Pressure and the band gap of Ba2TeO (P3m1)

Calculations with PBE in GPAW 26.7.0 show at which pressure the band gap of Ba2TeO (P3m1) comes to 1.10 eV, within 0.02 eV. We can compute results at 0, 1.5, 3 and 4.5 GPa, and at no other setting.

A first run at 0 GPa gives 1.35 eV. The search started from an extreme setting. That run gave a value that was too high. All remaining settings therefore lie on one side. The next choice was 3 GPa, which gave 1.09 eV. This matches the target within the tolerance, so the search ends after two runs.